Finding a target Fermi velocity among crystals that contain aluminium

Which of 12 crystals that contain aluminium has a Fermi velocity of 4.7 ×10⁵ m/s, within 0.3 ×10⁵ m/s? We calculate the Fermi velocity for one candidate at a time, with PBEsol in PySCF. The crystal structures were relaxed beforehand with PBE.

The known values of the mean atomic mass are these:

| candidate | structure | mean atomic mass (u) |
|---|---|---|
| Al2CoRu | Heusler | 53.49 |
| Al2Ir | P4/mmm | 82.06 |
| AlCuO2 | P3m1 | 30.63 |
| Al2CoCu | Heusler | 44.11 |
| Al2PtIr | P4/mmm | 110.32 |
| TaAlCoRu | P4mm | 91.98 |
| AlRu | CsCl type | 64.03 |
| AlCuO2 | P4mm | 30.63 |
| Al2CoNi | Heusler | 42.90 |
| ZnCrAlFe | P4mm | 50.05 |
| Al2CoPt | Heusler | 76.99 |
| TaAlRu2 | P4/mmm | 102.52 |

Earlier results hold a useful hint for crystals that contain aluminium. Those with a higher mean atomic mass tend to have a higher Fermi velocity. So the mean atomic mass guides the search.

The search begins with AlRu, which gives 5.6 ×10⁵ m/s. The value is above the target. Next comes Al2CoRu, whose mean atomic mass is lower at 53.49 u. The result is 4.5 ×10⁵ m/s. This is the crystal we want. It took two runs to find it.